The goal is the biaxial strain in the (0001) plane at which AlN (wurtzite) has a density of 3.22 g/cm³, to within 0.01 g/cm³. Runs use MEAM in LAMMPS 22 Jul 2025. The calculations can be run at 0, +1.5, +3 and +4.5 % and at no other settings.

At 0 %, the calculation gives 3.26 g/cm³. Stretching a crystal usually lowers its density. With the value so far too high, the search continues at +3 %, which yields 3.18 g/cm³. A straight line through the last two runs reaches the target at about +1.5 %. The nearest available setting is +1.5 %, which gives 3.21 g/cm³. The result lies within the tolerance, and the search ends after three runs.